### Crystals of space group Cm that contain arsenic: locating a target formation energy

Calculations with PBE in GPAW 26.7.0, done one candidate at a time, are used to find which of 11 crystals of space group Cm that contain arsenic has a formation energy of -0.306 eV/atom within 0.010 eV/atom.

Below, the volume per atom of each candidate is given as found in earlier calculations.

| candidate | volume per atom (Å³) |
|---|---|
| Ga5Sb2As3 | 26.27 |
| AlIn3Bi2As2 | 32.54 |
| Al3Ga3BiSb3As2 | 28.17 |
| Ga2InBi2As | 31.87 |
| Al4SbAsP2 | 23.66 |
| AlGa2SbAs2 | 25.75 |
| Sr2Pb2As3Cl3 | 29.28 |
| In5SbAs4 | 30.65 |
| AlIn5As3P3 | 26.76 |
| In2AsP | 27.82 |
| Al2Ga2InSb4As | 29.78 |

Within crystals of space group Cm that contain arsenic, earlier results link a larger volume per atom to a higher formation energy in most cases, which guides the choice of candidates.

The search opens with Al3Ga3BiSb3As2, whose formation energy comes out as -0.204 eV/atom. Since the result exceeds the target, AlIn5As3P3 follows, its volume per atom being smaller at 26.76 Å³. The result is -0.282 eV/atom. The last two points, taken on a straight line, suggest a volume per atom of about 26.33 Å³. The best remaining match is Ga5Sb2As3, with 26.27 Å³, and its result is -0.258 eV/atom. The result for Ga5Sb2As3 moved away from the target, against the rule of thumb, so the volume per atom is not all that counts. Since the result exceeds the target, AlGa2SbAs2 follows, its volume per atom being smaller at 25.75 Å³. The result is -0.304 eV/atom. That value meets the target of -0.306 eV/atom, so this crystal is the one looked for.